The search covers 10 crystals of space group R-3m. The goal is a mean nearest-neighbour distance within 0.030 Å of 2.551 Å, computed with r2SCAN in GPAW for one candidate after another.

The mean atomic mass of each candidate is already known:

| candidate | mean atomic mass (u) |
|---|---|
| Ta5Nb | 166 |
| TaW | 182 |
| MgGeSb2 | 85 |
| MgGeAs2 | 62 |
| TiTaAl3Co3 | 61 |
| MgGeN2 | 31 |
| Rh3Si2Se2 | 75 |
| GeSnTe2 | 112 |
| NaInF2 | 44 |
| Zn2BiBr | 105 |

In earlier results on crystals of space group R-3m, the mean nearest-neighbour distance was mostly larger for those with a higher mean atomic mass. This trend guides the choice.

Zn2BiBr is calculated first and gives 2.870 Å.

Since the value exceeds the target, we pick TiTaAl3Co3, with a lower mean atomic mass of 61 u. Its result is 2.638 Å.

A straight line through the two latest results reaches the target at a mean atomic mass near 45 u. NaInF2 has the closest mean atomic mass of the remaining crystals, 44 u, and yields 2.184 Å.

No untried candidate has a mean atomic mass between 44 u and 61 u, which is where the results and the search rule place the wanted crystal. The search therefore stops here. Of all results, the one for TiTaAl3Co3 came closest, with 2.638 Å.